Finding the pressure that gives TaVSiC (R3m) its desired density

At which pressure does the density of TaVSiC (R3m) reach 9.394 g/cm³, within 0.030 g/cm³? Calculations with PET-OMat-S in UPET 0.3.1 are used to answer this question. Calculations are available only at the following settings: 0, 5, 10 and 15 GPa.

Starting at 0 GPa gives a value of 8.754 g/cm³.

It is well established that pressure raises the density. As the current result was too low, the setting 10 GPa was the sensible next choice, and it returned 9.190 g/cm³.

A straight line through the previous two results meets the target at approximately 14.7 GPa. Running at the nearest available setting, 15 GPa, gives 9.383 g/cm³.

That is close enough to the target of 9.394 g/cm³, so the search stops after three runs.

All runs mentioned in the preceding account appear in the table below, listed in the order in which they were performed.

| pressure (GPa) | density (g/cm³) |
|---|---|
| 0 | 8.754 |
| 10 | 9.190 |
| 15 | 9.383 |